**Target minimum direct gap for BaTiO3 (P4mm): search over biaxial strain in the (110) plane**

For BaTiO3 (P4mm), the biaxial strain in the (110) plane is varied until the minimum direct gap comes to 3.87 eV within 0.01 eV. Runs use VASP 6.6.1 with G0W0@PBE. Before these calculations, each structure was relaxed with PBE. Each run must use one of the following settings: 0, +1, +2 and +3 %.

A first run at +3 % yields 3.70 eV. The value from the first run, made at an end of the range, is too low. The settings left all lie on one side. The next run uses +1 % and yields 3.83 eV. From a straight line through the last two results, the target lies near +0.4 %. At 0 %, the closest available setting, the result is 3.87 eV. With this result inside the tolerance, the search for 3.87 eV is complete.